## Target density for GaAl3N4 (Cm): search over biaxial strain in the (001) plane

The search looks for the biaxial strain in the (001) plane that brings the density of GaAl3N4 (Cm) to 4.03 g/cm³ within 0.01 g/cm³, using PBE+D3 calculations in CP2K. Each run must use one of the following settings: -1, -0.5, 0, +0.5 and +1 %.

At 0 %, the first calculation gives 3.98 g/cm³.

With the value too low, the search moves toward -0.5 % because stretching a crystal usually lowers its density. That run gives 4.01 g/cm³.

The last two runs give a linear estimate of about -0.83 %, so the next run is at -1 %, the nearest available setting. It gives 4.04 g/cm³.

The tolerance is met, which completes the search after three runs.